Search over pressure for a chosen density of MoP (WC type)

Runs with LDA in CP2K 2026.2 are used to find the pressure at which MoP (WC type) reaches a density of 8.0 g/cm³. A deviation of up to 0.1 g/cm³ is accepted. Calculations are available only at 0, 4, 8 and 16 GPa.

Run 1 is at 0 GPa and gives 7.5 g/cm³.
A result that is too low calls for a change of setting. The change is chosen because pressure raises the density. 8 GPa is taken next. It yields 7.8 g/cm³.
A linear estimate from the last two runs puts the target near 13.3 GPa. The closest setting that can be used is 16 GPa. The run there gives 8.0 g/cm³.
This is within the tolerance. The search ends here.